### A target formation energy among crystals of space group P2

The workflow calculates the formation energy of 10 crystals of space group P2, one at a time. It stops when a result lies within 0.10 eV/atom of -0.49 eV/atom. The calculations use MACE-MPA-0+D3(BJ) in MACE. Earlier calculations give the volume per atom for every candidate. They are listed below.

```json
[
  {"candidate": "TaNbIn2O8", "volume per atom (Å³)": 12.4},
  {"candidate": "In8As5P3", "volume per atom (Å³)": 27.6},
  {"candidate": "YScTa2O8", "volume per atom (Å³)": 12.3},
  {"candidate": "ScTa2InO8", "volume per atom (Å³)": 12.0},
  {"candidate": "La2TaNbO8", "volume per atom (Å³)": 13.8},
  {"candidate": "InCu3O2", "volume per atom (Å³)": 14.7},
  {"candidate": "Hg4TeSO8", "volume per atom (Å³)": 18.8},
  {"candidate": "Y2TaNbO8", "volume per atom (Å³)": 12.5},
  {"candidate": "Zr2Si3GeO12", "volume per atom (Å³)": 14.7},
  {"candidate": "Al8As5P3", "volume per atom (Å³)": 21.7}
]
```

The choice of candidates is guided by earlier results for crystals of space group P2. In these, the formation energy is mostly higher when the volume per atom is larger.

Zr2Si3GeO12 is calculated first. It gives -2.89 eV/atom.

The result lies below the target. The search moves to a larger volume per atom. The next candidate is Al8As5P3, with 21.7 Å³. It yields -0.48 eV/atom.

The target of -0.49 eV/atom is met by this crystal. The search stops after two runs.